For NbCd (Pmma), the volume per atom depends on the biaxial strain in the (001) plane. Using r2SCAN in VASP, we search for the biaxial strain in the (001) plane that gives 19.064 Å³, within 0.020 Å³. Consider only -0.5, 0, +0.5 and +1 %, since runs at any other setting are not possible here.

At -0.5 %, the calculation yields 18.948 Å³. With the value too low, the next setting is chosen on the side indicated by the fact that stretching a crystal usually gives it more volume. This is 0 %, and the result is 19.062 Å³. The result is within the tolerance of the target value, so no further run is needed. The search took two runs.